The aim is to find which of 9 crystals of three elements has an elastic constant C11 of 68.52 GPa, within 3.00 GPa. The elastic constant C11 is calculated for one candidate at a time with PBEsol in Quantum ESPRESSO. From earlier calculations, the volume per atom of each candidate is known. The values are given in the following table.

\begin{tabular}{lrr}
\hline
candidate & structure & volume per atom (Å³) \\
\hline
NaSnAs & P6\_3mc & 27.0 \\
Li2InNi & F-43m & 14.3 \\
KBaF3 & cubic perovskite & 19.8 \\
KMgH3 & cubic perovskite & 12.5 \\
CsAu3Se2 & P-3m1 & 29.4 \\
BaZn2Si2 & I4/mmm & 19.7 \\
InAsO3 & R3m & 15.6 \\
Mg3CuO4 & Pm-3m & 9.3 \\
BeMoO4 & I-4 & 19.7 \\
\hline
\end{tabular}

Among crystals of three elements, a larger volume per atom has mostly gone together with a lower elastic constant C11 in earlier results, and the choice was made accordingly.

1. The first calculation is for KBaF3 and gives 120.49 GPa.
2. The value exceeds the target. Next is NaSnAs, whose volume per atom is larger, at 27.0 Å³. The result is 69.40 GPa.

With this result the search is complete: this crystal is the one required.